This search looks among 14 crystals of space group I4/mmm that contain copper for a mean nearest-neighbour distance of 2.4596 Å within 0.0300 Å. Each candidate is calculated in turn with SevenNet-l3i5 in SevenNet 0.13.0.

Each candidate comes with a known mean atomic mass, listed here.

| candidate | mean atomic mass (u) |
|---|---|
| Ba2Tl2CuO6 | 76.6 |
| CsCuO | 70.8 |
| LiCu2P2 | 39.2 |
| Al2Co2Cu | 47.1 |
| KCuO | 39.5 |
| NaCuO | 34.2 |
| Ca3Cu2Cl2O4 | 34.7 |
| CaCu2Ge2 | 62.5 |
| LiCuO | 28.8 |
| CuAuSn | 126.4 |
| Cu2Pt2Te3S | 116.5 |
| Cu | 63.5 |
| Na2CuO2 | 28.3 |
| RbCuO | 55.0 |

Guiding the choice is a rule from earlier results for crystals of space group I4/mmm that contain copper: a higher mean atomic mass mostly comes with a larger mean nearest-neighbour distance. Starting with LiCu2P2, the calculation gives 2.3814 Å. The value lies below the target. A candidate with a higher mean atomic mass is needed. Al2Co2Cu, at 47.1 u, gives 2.4772 Å. The search is complete after two runs, since this crystal meets the target.